Which thickness of a film with (11-20) faces puts the electron affinity of ZnCdSe2 (R3m) at 3.950 eV, allowing 0.030 eV either way? Runs with r2SCAN in the unnamed plane-wave code provide the answer. The calculations could be run only at 4.1, 6.2, 8.3 and 10.3 Å.

The first run, at 4.1 Å, gives 3.514 eV. The first result, from an end of the range, was too low. All remaining settings lie on one side of it. The next choice is 6.2 Å. That run returns 3.822 eV.

The value moved toward the target but did not reach it. The next run, at 10.3 Å, goes further. It gives 4.030 eV. The runs at 6.2 Å and 10.3 Å bracket the target. A run at 8.3 Å, in between, gives 3.967 eV. That is within the tolerance, so the search ends here.

All of the calculations described so far appear below. They are listed in the order they were run.

| thickness (Å) | electron affinity (eV) |
|---|---|
| 4.1 | 3.514 |
| 6.2 | 3.822 |
| 10.3 | 4.030 |
| 8.3 | 3.967 |